# Which of the crystals that contain sodium has the wanted mean nearest-neighbour distance

Goal: which of 15 crystals that contain sodium has a mean nearest-neighbour distance of 2.7609 Å, within 0.0600 Å? Mean nearest-neighbour distance calculated one candidate at a time, with r2SCAN in VASP.

Candidates and their mean atomic mass, known in advance:

| candidate | mean atomic mass (u) |
|---|---|
| NaLiTa2O6 (Cmmm) | 48.78 |
| Na2S (antifluorite) | 26.01 |
| Na3Sb (Pmm2) | 47.68 |
| NaHSO4 (P2_1/c) | 17.15 |
| NaLaO2 (R-3m) | 48.47 |
| Na2AuSn (F-43m) | 90.41 |
| NaGeI3 (cubic perovskite) | 95.26 |
| Na2MnO3 (C2/m) | 24.82 |
| Na3AgGe2S6 (P1) | 42.87 |
| NaLiH2S2 (Pm) | 16.01 |
| Na2PtI6 (Fm-3m) | 111.38 |
| Rb2NaInF6 (Fm-3m) | 42.27 |
| Na3InSe2 (Pmmm) | 56.96 |
| NaFeSn2O6 (C2/c) | 41.22 |
| Na4Li8Hg3Pb (Pm-3m) | 59.78 |

Among crystals that contain sodium, earlier results link a higher mean atomic mass to a larger mean nearest-neighbour distance in most cases. The choice follows this. NaGeI3 first. Result: 3.1627 Å. Too high. Next comes Na2AuSn, whose mean atomic mass is lower at 90.41 u. Its result is 3.0153 Å. Over target, so lower mean atomic mass next. Candidate Na4Li8Hg3Pb, mean atomic mass 59.78 u. Result: 2.9752 Å. The value is too high. With a lower mean atomic mass of 48.78 u, NaLiTa2O6 is next and gives 2.0690 Å. Linear estimate: mean atomic mass near 57.18 u. Nearest remaining candidate is Na3InSe2, at 56.96 u. Got 2.7741 Å. This is the crystal we were looking for. The search ends.